### Selection of a crystal by band gap from crystals of space group C2

To find which of 11 crystals of space group C2 reaches a band gap of 3.19 eV to within 0.10 eV, candidates were calculated in turn using optB88-vdW as implemented in VASP. Before the calculations, the structures were relaxed with PBE.

The mean atomic mass of each candidate is already known and is listed in the following table.

| candidate | mean atomic mass (u) |
|---|---|
| Au4Br3N3 | 107 |
| TiSi2O6 | 22 |
| V2FeAuO7 | 42 |
| V2AuRuO7 | 47 |
| Si2SnO6 | 30 |
| Al2Ga3InAs6 | 69 |
| Si4GeSnO12 | 28 |
| Nb5O12 | 39 |
| Y2Sc2AlInN6 | 41 |
| V2MnAuO7 | 42 |
| SiGe2PbO8 | 42 |

Among crystals of space group C2, a higher mean atomic mass has in earlier results mostly gone with a smaller band gap, which served as a guide in choosing the next candidate.

1. The initial candidate, SiGe2PbO8, has a calculated band gap of 1.63 eV.
2. This is too low, so a crystal with a lower mean atomic mass is taken next: TiSi2O6, with a mean atomic mass of 22 u. It gives 4.09 eV.
3. Since the value exceeds the target, the next candidate is Nb5O12, whose mean atomic mass is higher at 39 u. Its result is 0.00 eV.
4. A linear estimate from the two latest results places the target near a mean atomic mass of 26 u. The nearest remaining crystal is Si4GeSnO12 (28 u), which yields 3.60 eV.
5. Drawing a straight line through the last two points suggests a mean atomic mass of roughly 29 u, and Si2SnO6, at 30 u, is the closest candidate left. Its value is 3.20 eV.

This crystal is therefore the one that was sought, and the search ended there.